Out of 9 crystals that contain germanium, one is sought whose longitudinal speed of sound equals 6.49 km/s within 0.09 km/s. The longitudinal speed of sound is computed candidate by candidate with PBEsol in VASP 6.6.1.

For each candidate the mean atomic mass is known in advance, as listed below.

```
candidate         mean atomic mass (u)
Ni4Si3Ge (R3)                     49.0
Si2Ge (I-4m2)                     42.9
Co3NiSi3Ge (R3)                   49.0
NiPtGe (P4/nmm)                  108.8
Ge3PbO8 (Immm)                    46.1
CoGe2 (fluorite)                  68.1
Mg2TiGeO6 (R3)                    26.5
SrScGeH (P-6m2)                   51.6
SiGe (NiAs type)                  50.4
```

Earlier results for crystals that contain germanium show that the mean atomic mass and the longitudinal speed of sound mostly move in opposite directions. This trend guides the choice of candidates.

First, Ni4Si3Ge is examined. Its longitudinal speed of sound is 5.94 km/s.

Too low a value calls for a lower mean atomic mass. The candidate Si2Ge, with 42.9 u, is calculated next and gives 6.93 km/s.

A straight line through the last two results puts the target at a mean atomic mass of about 45.6 u. Of the remaining candidates, Ge3PbO8 comes nearest, with 46.1 u. It gives 6.45 km/s.

This crystal is therefore the one sought, and the search ends.